This example shows how to search for the strain along [010] under uniaxial stress that brings the volume per atom of Sn3Te2Se (C2/m) to 29.283 Å³, within 0.020 Å³. Each run is a PBEsol calculation in VASP. We are limited to a fixed set of settings here, namely -1.6, -0.8, 0, +0.8 and +1.6 %, so no other values can be chosen.

A first run at 0 % returns 29.463 Å³. So far the value is too high. Since stretching a crystal usually gives it more volume, the next setting to try is −0.8 %, which gives 29.381 Å³.

Using a linear estimate based on the last two runs, the target should lie at about −1.76 %. We try −1.6 %, the nearest available setting, which gives 29.288 Å³. This lies within the tolerance, so the search is finished after three runs.